# Progress on finding a wanted refractive index among crystals of space group Pm-3m

Our aim is a crystal with a refractive index of 1.53, within 0.04, among 8 crystals of space group Pm-3m. We calculate candidates one after the other with PBE in the unnamed code. The following table collects the band gap of the candidates from earlier calculations.

<table>
<tr><th>candidate</th><th>band gap (eV)</th></tr>
<tr><td>NaLi3F4</td><td>7.616</td></tr>
<tr><td>ScAl3N4</td><td>2.108</td></tr>
<tr><td>Ag4BrCl3</td><td>0.702</td></tr>
<tr><td>Ca3CdF8</td><td>4.963</td></tr>
<tr><td>CaCd3F8</td><td>3.483</td></tr>
<tr><td>Na3SI</td><td>2.492</td></tr>
<tr><td>Na3LiF4</td><td>6.427</td></tr>
<tr><td>Ag4Br3Cl</td><td>0.632</td></tr>
</table>

Among crystals of space group Pm-3m, a larger band gap mostly goes with a lower refractive index, according to earlier results. The search uses this to pick candidates. We start with Na3SI, which gives 1.85. To bring the value down, we take CaCd3F8, a crystal with a larger band gap of 3.483 eV. The result is 1.64. The last value lies above the target, so the next candidate needs a larger band gap. We choose Ca3CdF8 (4.963 eV), which gives 1.55. This is the crystal in question, and the search ends after three runs.